This section describes a search for the biaxial strain in the plane normal to [001] at which the calculated volume per atom of AgInTe2 (chalcopyrite) equals 32.96 Å³ within 0.07 Å³. All runs used PBEsol as implemented in the unnamed plane-wave code. Runs are available at -3.82, -2.8, -1.49, -0.9, 0, +0.84 and +2.41 % and at no other settings.

A calculation at +0.84 % gives a value of 33.17 Å³.

The current value is too high. As stretching a crystal usually gives it more volume, the appropriate next setting is −0.9 %, and this yields 32.81 Å³.

From the last two runs, a linear estimate puts the target at approximately −0.18 %. At 0 %, the closest available setting, the value is 33.00 Å³.

With the target of 32.96 Å³ now matched within the tolerance, the search ends after three runs.